Adjusting pressure to reach a target entropy at 298 K in Cu (fcc)

This search looks for the pressure that brings the entropy at 298 K of Cu (fcc) to 31.3 J/(K·mol of atoms) within 0.1 J/(K·mol of atoms). All runs use PET-OMAD-S in UPET. We can run the calculations at 0, 1.5, 3 and 6 GPa, and at no other settings.

The first run, at 0 GPa, gives 31.8 J/(K·mol of atoms).

Starting from an end setting gave a result that is too high. The search therefore proceeds in the one direction left open, to 1.5 GPa, where the result is 31.3 J/(K·mol of atoms).

Being within the tolerance, this result concludes the search.